Selecting among crystals of two elements by maximum atomic spin moment

The question is which of 12 crystals of two elements has a maximum atomic spin moment of 2.4 μB, within 0.1 μB. The maximum atomic spin moment is calculated for one candidate at a time, with rVV10 in VASP 6.6.1. The following table lists the volume per atom of the candidates. Each value is taken from earlier calculations.

\begin{tabular}{lrr}
\hline
candidate & structure & volume per atom (Å³) \\
\hline
Mn3Pt & Cu3Au type & 12.3 \\
Fe3Pt & Cu3Au type & 13.3 \\
CrB2 & P6/mmm & 7.7 \\
ReTe2 & Pa-3 & 24.6 \\
FeBr3 & R-3 & 27.1 \\
CoCl2 & C2/m & 20.7 \\
FeI2 & CdI2 type & 31.7 \\
MnCl2 & P4/mmm & 28.1 \\
FeNi & WC type & 11.4 \\
VMn & WC type & 12.6 \\
CrBr2 & C2/m & 27.2 \\
Fe2Sb & P4/nmm & 15.6 \\
\hline
\end{tabular}

Among crystals of two elements, a larger volume per atom mostly goes with a larger maximum atomic spin moment. Earlier results show this. We use it to choose the next candidate.

MnCl2 is the first candidate. It gives a maximum atomic spin moment of 4.2 μB.

This result is too high. A crystal with a smaller volume per atom is tried next. That is Fe2Sb, with a volume per atom of 15.6 Å³. It gives 2.1 μB.

The value is too low. We therefore choose a crystal with a larger volume per atom. That crystal is CoCl2, with 20.7 Å³. It gives 2.5 μB.

This value is close enough to 2.4 μB. The search is complete after three runs.